Calculations with rVV10 in VASP 6.6.1 are used to locate the strain along [001] under uniaxial stress at which the minimum direct gap of BaSnO3 (cubic perovskite) reaches 0.701 eV to within 0.009 eV. Runs are limited to -1, 0, +1 and +2 %, and no intermediate settings are available.

A first calculation is made at -1 % and gives 0.821 eV.

A value that is too high at the outermost setting leaves only one direction for the search. The next run therefore used +1 %, and the value obtained was 0.702 eV.

This agrees with the target of 0.701 eV within the tolerance, and the search ends after two runs.